The search covers 13 crystals of space group I4/mmm, with the goal of a density of 6.4 g/cm³ within 0.2 g/cm³. One candidate at a time is calculated with r2SCAN, run in VASP.

The table below gives the known mean atomic mass of every candidate.

\begin{tabular}{lr}
\hline
candidate & mean atomic mass (u) \\
\hline
ZrHf2O6 & 60.5 \\
KNa2BN2 & 20.7 \\
AlO & 21.5 \\
CsAuCl3 & 87.2 \\
LiCu2N2 & 32.4 \\
BaPdPb2O4 & 90.3 \\
K2NiO2 & 33.8 \\
Ca2HfSe4 & 82.1 \\
As2SeO2 & 52.2 \\
Ba2NbO4 & 61.7 \\
Li2TlSe2 & 75.2 \\
K2AgF4 & 37.4 \\
Ca2ZrO4 & 33.6 \\
\hline
\end{tabular}

The search is guided by a trend seen in earlier results for crystals of space group I4/mmm, where a higher mean atomic mass mostly comes with a higher density. The first candidate is BaPdPb2O4, and its density comes out as 8.9 g/cm³. The value is above the target. The next candidate therefore has a lower mean atomic mass: Ba2NbO4, at 61.7 u, gives 6.4 g/cm³. This is the crystal the search was looking for, so no further candidates need to be checked.